**The minimum direct gap of crystals with the zinc-blende structure and the search for a match**

We want a crystal with a minimum direct gap of 4.2 eV, to within 0.1 eV, from a list of 14 crystals with the zinc-blende structure. The calculations, with WC in SIESTA 5.4.2, go one candidate at a time.

Here is the volume per atom for each candidate, as found in earlier calculations.

| candidate | volume per atom (Å³) |
|---|---|
| BAs | 13.92 |
| CdSe | 27.86 |
| SnC | 16.38 |
| AlP | 20.75 |
| HfC | 15.64 |
| GaP | 20.51 |
| ZrC | 16.18 |
| AlN | 10.56 |
| ZnTe | 28.80 |
| GeC | 12.16 |
| BSb | 18.23 |
| GaN | 11.52 |
| CdS | 24.47 |
| BN | 5.95 |

The choice of candidates is guided by what earlier results show for crystals with the zinc-blende structure: a larger volume per atom usually comes with a smaller minimum direct gap.

1. The calculation for CdSe, the first candidate, gives 0.6 eV.
2. Since the value falls short, the search moves to BSb, whose volume per atom of 18.23 Å³ is smaller. It gives 3.0 eV.
3. A straight line through the last two results puts the target at a volume per atom of about 13.41 Å³. Of the candidates left, BAs comes nearest (13.92 Å³), and it gives 3.3 eV.
4. To bring the value up toward the target, we take GaN, with a smaller volume per atom of 11.52 Å³. Its result is 1.7 eV.
5. The rule of thumb does not hold for GaN, whose result moved away from the target. Other things besides the volume per atom matter, so the search continues. Since the value falls short, the search moves to BN, whose volume per atom of 5.95 Å³ is smaller. It gives 8.8 eV.
6. A linear estimate from the two latest results suggests a volume per atom of roughly 9.56 Å³. Among those not yet tried, AlN is nearest, with 10.56 Å³. Its result is 4.2 eV.

This result is within the tolerance, and so this crystal is the answer to the search.